# Adjusting pressure to bring CaMg3Se4 (Cm) to a target volume per atom

For CaMg3Se4 (Cm) I look for the pressure that brings the volume per atom to 26.60 Å³, give or take 0.50 Å³, using LDA in CP2K. Runs are possible at 0, 1, 2 and 3 GPa only, so I have to work with those points.

The first setting I try is 1 GPa. Result: 25.28 Å³. The value so far is too low. Since pressure lowers the volume per atom, I moved to 0 GPa, which gives 27.77 Å³. Between 0 GPa and 1 GPa there is no further setting to try. Their results bracket 26.60 Å³, but neither falls within the tolerance. I note 0 GPa as the closest, with 27.77 Å³, and a linear estimate of about 0.5 GPa for where 26.60 Å³ would be reached.